Setting the volume per atom of Al3Sb2As (Imm2) by adjusting the biaxial strain in the (001) plane

Target: a volume per atom of 27.6 Å³ for Al3Sb2As (Imm2), within 0.1 Å³. The biaxial strain in the (001) plane is varied in PBE runs with VASP. We can run at -3, -2, -1 and 0 % only.

The search starts at −2 %, which gives 27.3 Å³. The value so far is too low. Since stretching a crystal usually gives it more volume, the next run uses 0 %, which gives 27.9 Å³. The linear estimate from the last two runs is about −1.0 %, so the next run is at −1 %, the nearest setting: 27.6 Å³. This meets the target of 27.6 Å³ within tolerance, and no further runs are needed.